The question here is at which shear strain between [1-100] and [0001] the mean nearest-neighbour distance of Ge (P6_3/mmc) reaches 2.503 Å, within 0.001 Å. I answer it with calculations using GFN1-xTB in tblite 0.8.0. Runs are possible only at the following settings: 0, +1.12, +2.25 and +3.38 %.

At 0 % the result is 2.508 Å. The value from the first run, taken at an end of the range, was too high. The settings left to try all lie on the same side of it. Of these, +1.12 % is next, with a result of 2.506 Å. That moved toward the target without reaching it. Going further, to +2.25 %, gives 2.503 Å. With this result inside the tolerance, the search is complete after three runs.